This search looks among 12 silicon-doped crystals for a substitution energy of 2.52 eV within 0.20 eV. Candidates are taken one by one, and each is calculated with r2SCAN in the unnamed code. The following table collects the change in volume per atom of the candidates, as obtained in earlier calculations.

| candidate | crystal structure | defect | change in volume (%) |
|---|---|---|---|
| Y2O3 | C2/m | Si-doped, cell of 45 atoms | 3.02 |
| Hf2Ge | I4/mcm | Si-doped, cell of 24 atoms | -0.43 |
| Ga2SbAs | R3m | Si-doped, cell of 28 atoms | -0.61 |
| CsPH2O4 | P2_1/m | Si-doped, cell of 32 atoms | 4.67 |
| Al3B2AsP4 | R3m | Si-doped, cell of 40 atoms | -0.16 |
| Al2TeC | R3m | Si-doped, cell of 64 atoms | -0.56 |
| AlCuPt2 | P4/mmm | Si-doped, cell of 32 atoms | -0.21 |
| Sn4As3 | R-3m | Si-doped, cell of 28 atoms | -1.04 |
| NbGa2SbO8 | Cm | Si-doped, cell of 48 atoms | -0.52 |
| Li2GeO3 | Cmc2_1 | Si-doped, cell of 36 atoms | -1.27 |
| Ga4SbAsP2 | Amm2 | Si-doped, cell of 32 atoms | -0.34 |
| YScInN3 | I4mm | Si-doped, cell of 30 atoms | 6.54 |

Earlier results for silicon-doped crystals show that those with a larger change in volume per atom mostly have a higher substitution energy, and we use this to guide the choice.

First, Si-doped Li2GeO3 is calculated, with a result of -3.57 eV.

The result lies below the target, so we pick Si-doped Y2O3, whose change in volume per atom of 3.02 % is larger. Its result is 10.55 eV.

A linear estimate from the last two results places the target near a change in volume per atom of 0.58 %. The nearest remaining candidate is Si-doped Al3B2AsP4 (-0.16 %), which yields 0.98 eV.

After three runs, we stop the search without having found the crystal we were looking for. The rule we followed, together with the values obtained so far, places the wanted change in volume per atom between -0.16 % and 3.02 %. No candidate left on the list lies in that interval. The nearest value we obtained was 0.98 eV, for Si-doped Al3B2AsP4.